Searching crystals that contain cadmium for a target formation energy

The task is to find, among 11 crystals that contain cadmium, a crystal with a formation energy of -0.9443 eV/atom, to within 0.0200 eV/atom, calculating one candidate at a time with PET-MAD-S 1.6 in UPET. Each candidate's mean nearest-neighbour distance is already known from earlier calculations, and the table below lists them:

| candidate | mean nearest-neighbour distance (Å) |
|---|---|
| Be3CdSeS3 (Amm2) | 2.2108 |
| CdPbTe2 (R-3m) | 3.1135 |
| CdCuPF (P-6m2) | 2.2572 |
| ZnIn4CdSe8 (C2) | 2.5491 |
| Mg4CdHg5Te10 (C2) | 2.8133 |
| Cs2CdHgH6 (Fm-3m) | 2.3126 |
| MgZn4Cd3Se3S5 (Cm) | 2.4154 |
| BaSr2CdSiGe4 (Cm) | 2.7889 |
| CaLaCd4 (F-43m) | 3.1630 |
| Cd4Se3S (P3m1) | 2.6108 |
| MgZn3CdS5 (R3m) | 2.3627 |

Among earlier results for crystals that contain cadmium, those with a larger mean nearest-neighbour distance mostly have a higher formation energy, so that is what guides the choice here.

We start with CdPbTe2, and its formation energy comes out as -0.4693 eV/atom. We're above the target, so we pick Cd4Se3S, whose mean nearest-neighbour distance of 2.6108 Å is smaller. That gives -0.7753 eV/atom. The linear estimate from the last two results is a mean nearest-neighbour distance of about 2.3332 Å. Of those left, Cs2CdHgH6 is nearest, with 2.3126 Å, and it comes out at 0.0145 eV/atom. The result for Cs2CdHgH6 moved away from the target, against the rule of thumb, so the mean nearest-neighbour distance isn't the whole story. Still, the search goes on. We're above the target, so we pick Be3CdSeS3, whose mean nearest-neighbour distance of 2.2108 Å is smaller. That gives -0.9311 eV/atom. This is the one we wanted, and the search ends after four runs.